The question is which of 12 crystals that contain copper has a volume per atom equal to 15.8 Å³ to within 0.4 Å³. Candidates are calculated one after another with PBE, using GPAW. For guidance, the previously known mean atomic mass of each candidate is listed.

```
candidate          mean atomic mass (u)
AlInCu2O4 (P312)                     42
NiCu2AuSn4 (P3m1)                   107
CuO (rock salt)                      40
TiNbCu2 (P-6m2)                      67
CuAuHgI4 (P222)                     138
SrCuO2 (P4/mmm)                      46
AlCoCu2 (Cmmm)                       53
NaCu3Ru2S6 (C2/m)                    51
CuRu3 (Pmm2)                         92
InCuAg (P3m1)                        95
In3Cu (P4/mmm)                      102
AlGaCu2Se4 (I-4)                     67
```

Among crystals that contain copper, a higher mean atomic mass has mostly gone with a larger volume per atom in earlier results. The next candidate is chosen on this basis.

1. Starting with CuRu3, the calculation yields a volume per atom of 13.5 Å³.
2. Below target. Selecting a higher mean atomic mass: NiCu2AuSn4, mean atomic mass 107 u, result 19.7 Å³.
3. From a linear estimate, the target corresponds to a mean atomic mass near 98 u. InCuAg, with 95 u, is the nearest remaining choice and gives 17.7 Å³.

Search terminated without result. From the results so far and the search rule, the sought crystal should have a mean atomic mass between 92 u and 95 u. None of the untried candidates falls in this interval. Closest value obtained: 17.7 Å³, for InCuAg.